Which of 13 palladium-doped crystals that contain oxygen has a change in volume per atom of 0.6 %, within 0.1 %? We calculated the change in volume per atom with r2SCAN in VASP, one candidate at a time. The distance to the site's neighbours of each candidate, known from earlier calculations, is listed in the following table.

```
candidate	crystal structure	defect	mean distance to neighbours (Å)
LiNbO3	R3c	Pd-doped, cell of 40 atoms	1.989
ZnO	zinc blende	Pd-doped, cell of 32 atoms	2.154
SrTiO3	cubic perovskite	Pd-doped, cell of 40 atoms	1.977
HfTiO4	Pmma	Pd-doped, cell of 24 atoms	2.008
HfSn3O8	Pmmm	Pd-doped, cell of 24 atoms	2.021
RuO2	P4_2/mnm	Pd-doped, cell of 24 atoms	2.041
Ta2O5	Cmmm	Pd-doped, cell of 28 atoms	1.966
TiO2	Pbcn	Pd-doped, cell of 24 atoms	1.997
Ti2GaCuO6	R3	Pd-doped, cell of 40 atoms	2.196
Bi2SeO2	I4/mmm	Pd-doped, cell of 25 atoms	2.528
Ba6Ni5O15	R32	Pd-doped, cell of 26 atoms	2.015
TiGeO4	Cmmm	Pd-doped, cell of 24 atoms	1.983
LiTaO3	R3c	Pd-doped, cell of 40 atoms	2.340
```

Earlier results establish a tendency within palladium-doped crystals that contain oxygen: those with a larger distance to the site's neighbours mostly have a larger change in volume per atom. The candidates were chosen with this in mind. The search started with Pd-doped SrTiO3, whose change in volume per atom comes out as 0.1 %. As the result falls short of the target, we turned to a crystal with a larger distance to the site's neighbours, namely Pd-doped RuO2 (2.041 Å), which yields 0.6 %. The result lies within the tolerance, and this crystal is therefore the one sought.